**Looking through crystals that contain calcium for a wanted static permittivity**

Using LDA in the unnamed plane-wave code, calculate the static permittivity of 10 crystals that contain calcium one by one until one comes to 4.80 within 0.30. Table of band gaps for the candidates, taken from earlier calculations:

| candidate | structure | band gap (eV) |
|---|---|---|
| CaBiAsO6 | P312 | 1.755 |
| CaSiF6 | Fm-3m | 7.438 |
| CaSnF6 | Fm-3m | 5.753 |
| CaZnO2 | P3m1 | 1.658 |
| CsCaH3 | cubic perovskite | 2.668 |
| CaTiF6 | Fm-3m | 4.975 |
| CaO | rock salt | 3.450 |
| CaZrF6 | Fm-3m | 7.104 |
| CaF2 | fluorite | 7.382 |
| CaHfF6 | Fm-3m | 7.367 |

Past results for crystals that contain calcium: where the band gap is larger, the static permittivity is mostly lower. Choosing candidates on that basis.

Run 1: CaTiF6, with a static permittivity of 6.18. Result above target. Next candidate CaSnF6, whose band gap of 5.753 eV is larger. It gives 4.72. This is the crystal sought (target 4.80). Search stopped after two runs.